## Tuning the in-plane stress of SiC (zinc blende) by biaxial strain in the (001) plane

At which biaxial strain in the (001) plane does the in-plane stress of SiC (zinc blende) reach 3.21 GPa, within 0.40 GPa? We answered this with calculations using Tersoff in LAMMPS 22 Jul 2025. Calculations are available only at -1, -0.5, +0.5 and +1 %, so the answer is limited to these settings.

A first calculation at -1 % yields -4.30 GPa. It is known that more stretching needs more tensile stress. As the value so far is too low, the search turned to -0.5 %, where the result was -2.12 GPa. From a straight line through the two latest points, the target should lie at about +0.72 %. The closest setting, +0.5 %, gives 2.07 GPa. A straight line through the last two runs reaches the target at about +0.77 %. The nearest available setting is +1 %, which gives 4.09 GPa. None of the available settings gives a result within the tolerance of the target. The target, 3.21 GPa, sits between the results at the adjacent settings +0.5 % and +1 %. The closer one is +1 %, at 4.09 GPa, and linear interpolation places the target at roughly +0.78 %.